The task is to identify which of 13 crystals that contain beryllium has a shear modulus within 6.00 GPa of 61.71 GPa, calculating the shear modulus with LDA in VASP for one candidate at a time.

The candidates and their mean nearest-neighbour distances, as obtained in earlier calculations, are as follows.

\begin{tabular}{lrr}
\hline
candidate & structure & mean nearest-neighbour distance (Å) \\
\hline
BeGeN2 & I-42d & 1.78 \\
Be2CuAs2 & P-3m1 & 2.27 \\
BeCl2 & CdI2 type & 2.22 \\
BePbN2 & I-42d & 1.88 \\
MgBe2As2 & P-3m1 & 2.36 \\
BeSe & zinc blende & 2.21 \\
MgBe2P2 & P-3m1 & 2.27 \\
Be2C & antifluorite & 1.85 \\
BeCdSeS & P3m1 & 2.22 \\
Be5Co & F-43m & 2.12 \\
ZnBeSe2 & P-4m2 & 2.27 \\
MgBe2N2 & P-3m1 & 1.83 \\
ZnBe3Se4 & P-43m & 2.24 \\
\hline
\end{tabular}

The search draws on a trend seen earlier for crystals that contain beryllium: a larger mean nearest-neighbour distance mostly comes with a lower shear modulus.

The first candidate is ZnBeSe2, with a shear modulus of 40.73 GPa. That is too low, so a crystal with a smaller mean nearest-neighbour distance comes next: BeSe, with a mean nearest-neighbour distance of 2.21 Å. It gives 56.14 GPa. This crystal fits the requirement within the tolerance, which completes the search after two runs.